**Finding a match for a specified band gap among crystals of three elements**

To find a crystal among 13 crystals of three elements whose band gap equals 2.25 eV within 0.20 eV, we calculated the band gap candidate by candidate using PBE0 in VASP. The structures entering the calculations were taken from an earlier relaxation with PBEsol. Each candidate's mean atomic mass was known beforehand and is given in the table below.

```
candidate         structure  mean atomic mass (u)
Y3ScO6                   R3                 40.77
Zr3HfO8               P-43m                 48.35
CaTiO3     cubic perovskite                 27.19
Zr3TiO8               I-42m                 37.46
Ca2As2O7               C2/m                 31.09
SrHfO3               I4/mcm                 62.82
Mg2AsI                 P3m1                 62.61
In3SbAs2             Cmc2_1                102.68
AlInAs2               F-43m                 72.91
Sr3SbN                Pm-3m                 79.73
Ta2Te2Se9              Fdd2                102.14
LiZnP          half-Heusler                 34.43
LaScO3                 R-3c                 46.37
```

Earlier results for crystals of three elements link a higher mean atomic mass to a smaller band gap in most cases, and this tendency served as a guide in choosing among them.

For the first candidate, Zr3TiO8, we obtain a band gap of 5.86 eV. The value exceeds the target, and we therefore selected AlInAs2, whose mean atomic mass of 72.91 u is higher. Its calculation gives 2.18 eV. This candidate is accordingly the crystal in question, which brought the search to an end.